### Maximum zone-centre phonon frequency without LO shift of FeSe2 (Pnnm) as a function of biaxial strain in the (010) plane

Goal: find the biaxial strain in the (010) plane at which the maximum zone-centre phonon frequency without LO shift of FeSe2 (Pnnm) equals 337.6 cm⁻¹ to within 1.0 cm⁻¹. Method: WC calculations in SIESTA. For this question, the set of allowed settings is fixed: -1, 0, +1 and +2 %.

Run 1 is at 0 % and gives 324.7 cm⁻¹.

The value is below the target. With only one run we cannot tell which way to move, so we try +1 %. The result is 311.7 cm⁻¹.

A straight line through the last two runs reaches the target at about -1.0 %. The nearest available setting is -1 %, and it gives 337.3 cm⁻¹.

The result meets the target of 337.6 cm⁻¹ within the tolerance. The search stops here.